Exercise: screening crystals that contain magnesium for a chosen formation energy

In this exercise I search 11 crystals that contain magnesium for a formation energy of −2.3042 eV/atom, within 0.0700 eV/atom, calculating one candidate at a time with r2SCAN in VASP.

Earlier calculations give the mean nearest-neighbour distance for each candidate, as listed here.

| candidate | structure | mean nearest-neighbour distance (Å) |
|---|---|---|
| MgV2O6 | Fm-3m | 1.92 |
| NaMg2 | Cmcm | 3.17 |
| MgSnSbP | I2_12_12_1 | 2.63 |
| Mg2Hg2SeS3 | P3m1 | 2.51 |
| MgZn4O5 | R-3m | 2.12 |
| MgZn3S4 | Pm | 2.34 |
| MgIn2GeO6 | P-6m2 | 1.95 |
| MgZnCdS3 | P3m1 | 2.41 |
| MgSnN2 | I-42d | 2.08 |
| Y2MgAu2Sn | P3m1 | 2.85 |
| MgZnSe2 | R-3m | 2.68 |

Earlier results for crystals that contain magnesium show that those with a larger mean nearest-neighbour distance mostly have a higher formation energy. I use this to choose the next candidate.

I begin the search with MgZn4O5 and obtain −1.8541 eV/atom.

The result is above the target. I therefore choose MgV2O6, with a smaller mean nearest-neighbour distance of 1.92 Å, and get −2.3248 eV/atom.

So this crystal is the one I wanted, and I stop here.